The question is which pressure gives ZrC (rock salt) a product of resistivity and mean free path of 32.97 ×10⁻¹⁶ Ω m², within 0.04 ×10⁻¹⁶ Ω m². It is answered by calculations with r2SCAN, carried out in the unnamed plane-wave code. Calculations are available only at the following settings: 0, 2, 4 and 6 GPa.

At 0 GPa, the first run yields 32.36 ×10⁻¹⁶ Ω m².

The search proceeds to 4 GPa and obtains 32.96 ×10⁻¹⁶ Ω m². This follows from the first run, made at the edge of the range, having returned too low a value, which left only one side to explore. This meets the target: at 4 GPa the value is 32.96 ×10⁻¹⁶ Ω m².